# Among films with (010) faces that contain tellurium, a crystal with the wanted ionisation energy

The task is to find, among 13 films with (010) faces that contain tellurium, a crystal whose ionisation energy lies within 0.030 eV of 4.625 eV. Candidates are calculated one after the other with PBEsol in Quantum ESPRESSO.

Earlier calculations give the following band gap for each of the candidates.

| candidate | crystal structure | film | band gap (eV) |
|---|---|---|---|
| BiSbTe2S(010) | Pm | 10.5 Å | 0.526 |
| MgZn2Cd2Te5(010) | Imm2 | 8.9 Å | 1.659 |
| Sb4Te5Se(010) | Cm | 4.2 Å | 1.221 |
| Ge3Sn2Te3S2(010) | Cm | 4.1 Å | 1.007 |
| Ge3SnTe4(010) | Cm | 10.6 Å | 0.354 |
| MgZn2CdTe4(010) | Cm | 6.6 Å | 1.661 |
| ZnCdHgTe3(010) | Imm2 | 6.7 Å | 1.183 |
| Sb2TeSeS(010) | P2_1/m | 4.1 Å | 1.621 |
| IrSbTe(010) | Pca2_1 | 12.8 Å | 0.358 |
| Nb2Te3(010) | C2/m | 3.6 Å | 0.153 |
| Pb5Te2Se2S(010) | R3m | 4.4 Å | 1.388 |
| Pb4Te2SeS(010) | C2/m | 4.4 Å | 1.331 |
| Bi4Te3S3(010) | Cm | 4.2 Å | 1.346 |

Earlier results for films with (010) faces that contain tellurium show that those with a larger band gap mostly have a higher ionisation energy. This guides the choice of the next candidate. For the first candidate, Pb4Te2SeS(010), the calculated ionisation energy is 4.758 eV. This is above the target, and ZnCdHgTe3(010) is chosen next for its smaller band gap of 1.183 eV. It yields 5.030 eV. Against the rule of thumb, ZnCdHgTe3(010) took the result further from the target. The band gap is therefore not all that matters, and the search proceeds. With the value too high, a candidate with a smaller band gap follows. IrSbTe(010), whose band gap is 0.358 eV, gives 4.967 eV. This is too high, so a crystal with a smaller band gap is next: Nb2Te3(010), whose band gap is 0.153 eV. It gives 4.639 eV. With this, the search has found the crystal it was looking for after four runs.